This entry seeks a crystal with a mean nearest-neighbour distance of 2.13 Å, within 0.02 Å, among 11 crystals that contain zinc. Each candidate is calculated in turn with PBEsol+U, using Quantum ESPRESSO 7.5.

The known mean atomic masses of the candidates are as follows.

| candidate | structure | mean atomic mass (u) |
|---|---|---|
| ZnAlGaO4 | R3m | 32.30 |
| Zn2BeSeS2 | P3m1 | 47.14 |
| SrYTaZnO6 | F-43m | 51.89 |
| HgZnTe2 | P3m1 | 130.29 |
| TiZnF6 | R-3 | 28.40 |
| MgZnO2 | Pmm2 | 30.42 |
| ScZnGaO4 | R3m | 34.87 |
| ZnCdO2 | Cmmm | 52.45 |
| Zn3HgSe4 | P-4m2 | 89.08 |
| MgZnSeS | P3m1 | 50.18 |
| ZnAlSbSe | R3m | 73.27 |

Earlier results for crystals that contain zinc show that those with a higher mean atomic mass mostly have a larger mean nearest-neighbour distance. This guides the choice of candidate.

1. ScZnGaO4 is taken first. Its mean nearest-neighbour distance is 1.96 Å.
2. The value lies below the target, so SrYTaZnO6, whose mean atomic mass of 51.89 u is higher, is calculated next, giving 2.13 Å.

This crystal meets the target within the tolerance and is the one sought, found after two runs.